Target: a maximum zone-centre phonon frequency without LO shift of 314 cm⁻¹ (tolerance 1 cm⁻¹) for InP (zinc blende), adjusted through the biaxial strain in the (110) plane. Method: LDA, CP2K. Calculations are available only at -2, -1, 0, +1 and +2 %.

A first run was made at 0 %. It gives 307 cm⁻¹. Since the result falls short of the target and one run does not indicate the direction, a second calculation was made at +2 %. It yields 299 cm⁻¹. A linear estimate based on the last two runs gives about -1.8 %. Of the available settings, -2 % is closest. It yields 320 cm⁻¹. From a straight line through the previous two runs, the target is expected at about -0.9 %. The next run was therefore made at -1 % and gives 314 cm⁻¹. This meets the target within the tolerance, so the search terminates.